Target: a bulk modulus of 188.41 GPa, within 8.00 GPa. Candidates: 11 crystals of three elements. Method: PBE in the unnamed plane-wave code, one calculation at a time. From earlier calculations, the mean nearest-neighbour distance is known for every candidate. It is listed below.

```
candidate         structure  mean nearest-neighbour distance (Å)
Hg2TeSe               P-4m2                                 2.77
Eu3CoO4               Pm-3m                                 2.46
Zr2HfO6                Immm                                 2.21
AlGa4Sb5              I-4m2                                 2.69
CuAuSn2               P-6m2                                 2.68
GeSnC6                P-42m                                 1.77
W2MoN3                   Cm                                 2.17
LiTaO3                  R3c                                 1.95
BaTaO3     cubic perovskite                                 2.23
YAl3N4                 Cmmm                                 2.09
Ga4Bi3Sb               I4mm                                 2.91
```

In crystals of three elements, the bulk modulus is mostly lower where the mean nearest-neighbour distance is larger. Earlier results show this, and we use it to choose.

1. For W2MoN3, the first candidate, the calculation gives 360.27 GPa.
2. Since the result is too high, the next candidate has a larger mean nearest-neighbour distance. This is Hg2TeSe, with 2.77 Å. Its result: 37.88 GPa.
3. Linear estimate from the last two results: a mean nearest-neighbour distance of about 2.49 Å. The nearest remaining candidate is Eu3CoO4 (2.46 Å). Result: 107.85 GPa.
4. Since the result is too low, the next candidate has a smaller mean nearest-neighbour distance. This is Zr2HfO6, with 2.21 Å. Its result: 239.53 GPa.
5. From the last two results, a straight line gives a mean nearest-neighbour distance of about 2.31 Å. The candidate BaTaO3, at 2.23 Å, is nearest. It gives 178.35 GPa.

Summary of the search. Expected range of the mean nearest-neighbour distance: 2.21 Å to 2.23 Å. Untried candidates in that range: none. Closest result: BaTaO3, with 178.35 GPa. The search ends without finding the wanted crystal.